# Finding the pressure that gives ScAl2BiO6 (I-42m) the wanted density

The question addressed here is at which pressure the density of ScAl2BiO6 (I-42m) reaches 6.92 g/cm³, within 0.01 g/cm³, and calculations with VASP 6.6.1 at the LDA level are used to answer it. Calculations are available only at 0, 2, 4 and 8 GPa, so the answer has to be drawn from these settings.

The first run, at 0 GPa, gives 6.87 g/cm³. The result so far was too low, and since pressure raises the density, the next run used 2 GPa, which gave 6.93 g/cm³. Since this meets the target of 6.92 g/cm³ within the tolerance, the search ended here, having required two runs in all. Between the calculated settings, exactly 6.92 g/cm³ would correspond to roughly 1.67 GPa.